Among 12 crystals that contain arsenic, we seek one whose volume per atom equals 25.072 Å³ within 0.700 Å³. The volume per atom is computed with GFN1-xTB in tblite, for a single candidate per run. The table below lists the mean atomic mass of each candidate, which is already known.

\begin{tabular}{lr}
\hline
candidate & mean atomic mass (u) \\
\hline
B2AsN (Pmn2\_1) & 28 \\
Al3In3SbAs2P3 (Pm) & 66 \\
Al3AsP2 (Cm) & 36 \\
In7AsP6 (Cm) & 76 \\
In7As3P4 (Cm) & 82 \\
B4AsPN2 (P1) & 22 \\
AlGa5As6 (C222) & 69 \\
Al3Ga2InAs2P4 (P1) & 51 \\
Al4Ga3InAs2P6 (Cm) & 48 \\
Ga8Sb2As3P3 (Pm) & 70 \\
AlGa3As2P2 (Cm) & 56 \\
Al6As4PN (Pmm2) & 42 \\
\hline
\end{tabular}

Among crystals that contain arsenic, a higher mean atomic mass mostly goes with a larger volume per atom, as earlier results show. We use this to choose which candidate to calculate. For Al3AsP2, the first candidate, the volume per atom is 21.423 Å³. That is too low, so a crystal with a higher mean atomic mass is next: Al3Ga2InAs2P4, with a mean atomic mass of 51 u. It gives 22.480 Å³. We are below the target and go to a higher mean atomic mass: the calculation for Al3In3SbAs2P3, with a mean atomic mass of 66 u, yields 24.346 Å³. Linear estimate from the last two points: a mean atomic mass of about 72 u. The closest remaining candidate is Ga8Sb2As3P3, at 70 u, and it yields 24.583 Å³. Hence this crystal is the one we set out to find, and the search ends.